The aim is to find the thickness of a film with (110) faces at which MgO (rock salt) has a band gap of 2.24 eV, within 0.01 eV. The band gap is calculated with revPBE in FLEUR. All calculations start from structures relaxed with PBEsol. The available settings are limited to 4.5, 8.9, 13.4 and 17.9 Å.

A first calculation at 4.5 Å gives 1.40 eV. The first run sat at the limit of the available settings and fell short of the target. The next run, with 13.4 Å, gives 2.24 eV. The target value 2.24 eV is reached within the tolerance, which ends the search.